Adjusting the pressure to reach a wanted volume per atom in GeSn (zinc blende)

Problem: at which pressure does the volume per atom of GeSn (zinc blende) reach 28.8 Å³, within 0.2 Å³? We answer this with calculations using PBE in CP2K 2026.2. The allowed settings are 0, 1.5, 3, 4.5 and 6 GPa, and no others.

At 1.5 GPa, the calculation gives 29.5 Å³.
We have a value that is too high. It is known that pressure lowers the volume per atom. That points the search toward 3 GPa. With 3 GPa we obtain 28.7 Å³.
The result agrees with the target 28.8 Å³ within the tolerance. We stop after two runs.
For exactly 28.8 Å³, interpolation between the runs suggests about 2.81 GPa.